For Al5Sb2As3 (C2), the share of As replaced by P giving a density of 3.83 g/cm³, with a tolerance of 0.03 g/cm³, was searched for. The calculations were carried out at the PBE level using GPAW. The accessible settings are restricted to 0, 33.3, 66.7 and 100 %, and no runs are possible at any other value.

The first run, at 66.7 %, gave 3.46 g/cm³. With the value below the target and only one run available, a second point was required. At 0 %, 3.85 g/cm³ was obtained.

The target of 3.83 g/cm³ is thus met within the tolerance, and the search is ended after two runs. By interpolation between the runs, exactly 3.83 g/cm³ would be reached at about 3.4 %.